We want to find the biaxial strain in the (001) plane at which HfVCoSi2 (I-4m2) has a density of 8.06 g/cm³, give or take 0.01 g/cm³. To do so, we run calculations with PBEsol in VASP. Only the following settings can be computed: -1, -0.5, 0, +0.5 and +1 %.

At 0 %, the starting point, the result is 8.10 g/cm³. With the current result too high, physics offers a clear hint: stretching a crystal usually lowers its density. Following that hint, the search moves to +1 %, which gives 8.02 g/cm³.

A straight line through the last two runs reaches the target at about +0.50 %. The nearest available setting is +0.5 %, which gives 8.06 g/cm³. With this, the target of 8.06 g/cm³ is met within the tolerance, and no further runs are needed.